The strain along [100] under uniaxial stress at which LiBeAs (P4/nmm) has the wanted maximum zone-centre phonon frequency without LO shift

Which strain along [100] under uniaxial stress puts the maximum zone-centre phonon frequency without LO shift of LiBeAs (P4/nmm) at 567.7 cm⁻¹, within 0.8 cm⁻¹? Calculations with LDA in GPAW 26.7.0 settle it. Runs are only available at -2, -1, 0, +1 and +2 %.

Starting at 0 %: 571.6 cm⁻¹. Too high. With one point the direction is unclear, so a second run at -1 % gives 575.6 cm⁻¹. A linear estimate from the last two runs points to about +1.0 %, so I ran the nearest setting, +1 %: 567.5 cm⁻¹. This is within the tolerance, and the search is done.